The goal is a mean nearest-neighbour distance of 2.29 Å, within 0.02 Å, among 13 crystals of four elements. The candidates are calculated one by one with r2SCAN in the unnamed plane-wave code.

For guidance, the table below gives the known mean atomic mass of each candidate.

```
candidate	structure	mean atomic mass (u)
In6SbAs3P2	P31m	91
RbCd2AsSe	I-4m2	93
MnAlCoSi	F-43m	42
Sn2Pb2Se3S	I4/mmm	115
HfNbW2N4	P3m1	87
Mg2GeSnS6	R3	43
Al4Co2AgRu	I4/mmm	54
Ga4Bi2AsP	Cm	100
Cs2YAgF6	Fm-3m	58
Ba3Nb2MnO9	P-3m1	53
Cu2AuPd6Sn3	Pmmm	110
TiTaSi2Ge2	F222	72
AlB3As2P2	Fmm2	34
```

Since earlier results for crystals of four elements show that those with a higher mean atomic mass mostly have a larger mean nearest-neighbour distance, we let the mean atomic mass guide which candidate comes next.

1. Starting with Cu2AuPd6Sn3, the mean nearest-neighbour distance is 2.77 Å.
2. That is too high, so a crystal with a lower mean atomic mass is next: Al4Co2AgRu, whose mean atomic mass is 54 u. It gives 2.48 Å.
3. The target lies below this value. The next crystal should have a lower mean atomic mass, and AlB3As2P2, at 34 u, is chosen. Its result is 2.07 Å.
4. Fitting a straight line through the two most recent results gives a mean atomic mass of about 45 u, and the nearest remaining candidate, Mg2GeSnS6 at 43 u, yields 2.45 Å.
5. A linear estimate based on the last two results points to a mean atomic mass of about 39 u. Among the candidates still open, MnAlCoSi (42 u) is nearest, giving 2.42 Å.

The search is closed without a match. In the course of five runs, the computed results and the search rule together indicated that the crystal we want should have a mean atomic mass between 34 u and 42 u, yet none of the candidates still left to try has a mean atomic mass in that span. The closest we came was with MnAlCoSi, at 2.42 Å.